# Effective hole mass across crystals of four elements: finding a crystal with a set value

Problem: which of 9 crystals of four elements has an effective hole mass of 0.437 mₑ, within 0.050 mₑ? The effective hole mass is calculated for one candidate at a time with AM05 in SIESTA. The crystal structures used here had previously been relaxed with PBEsol.

Here are the candidates together with their band gap, taken from earlier calculations.

```
candidate   structure  band gap (eV)
Mg4TeSe2S        P3m1          1.560
SrSn2PbO6       I-42m          1.365
ZnCdHgS3         Imm2          0.885
AlGaIn2P4         I-4          1.631
HfSi2SnO8          Pm          2.135
Si2GeSnO8        Imm2          2.340
AlGa6As4P3        R3m          1.055
Sr3Zr2SnO9     P4/mmm          2.802
Al2GaAs2P          Cm          1.438
```

Among crystals of four elements, earlier results show that the effective hole mass is mostly larger where the band gap is larger. This rule guides the search.

To start, we take Si2GeSnO8, which gives 1.324 mₑ. To bring the result down, the search picks a crystal with a smaller band gap: Mg4TeSe2S (1.560 eV). It gives 0.516 mₑ. Drawing a straight line through the last two points suggests a band gap of roughly 1.484 eV. We take Al2GaAs2P, with 1.438 eV, and obtain 0.228 mₑ. In this exercise the search finds no crystal. The results so far, read with the guiding rule, narrow the band gap of the wanted crystal to the range from 1.438 eV to 1.560 eV. No untried candidate has a value in that range. The best result, 0.516 mₑ, belongs to Mg4TeSe2S.